# Selection by minimum direct gap from crystals that contain selenium

Candidates are taken from 12 crystals that contain selenium and calculated one by one with Quantum ESPRESSO at the PBE+D3(BJ) level, until one has a minimum direct gap within 0.05 eV of 1.54 eV. Structure relaxation was carried out with PBEsol prior to the calculations reported here.

Mean atomic mass is already known for each candidate:

```
candidate    structure  mean atomic mass (u)
Al2Se3              Cc                 58.18
AlInSe3            R32                 75.74
ZnSe2             Pa-3                 74.44
Zn2Cd4Se3S3       P3m1                 76.12
Zn2HgSeS2         P3m1                 79.07
Zn2SeS              Cm                 60.45
Cd2HgSeS2         P3m1                 94.75
Zn3Se2S           Imm2                 64.36
Zn3Hg2SeS4        Imm2                 80.45
MgCd3Se2S2        P3m1                 72.95
Mg2HgSeS2         P3m1                 65.38
NaBiSeS            R3m                 85.75
```

Among crystals that contain selenium, a higher mean atomic mass has mostly gone with a smaller minimum direct gap in earlier results, and the search uses this. The first candidate is ZnSe2. Its minimum direct gap is 0.88 eV. Too low. Next candidate with a lower mean atomic mass: Zn2SeS (60.45 u), result 1.71 eV. Fitting a straight line to the last two points gives a mean atomic mass of about 63.32 u. Zn3Se2S, at 64.36 u, is the nearest match left. It yields 1.55 eV. The crystal sought has been found, after three runs.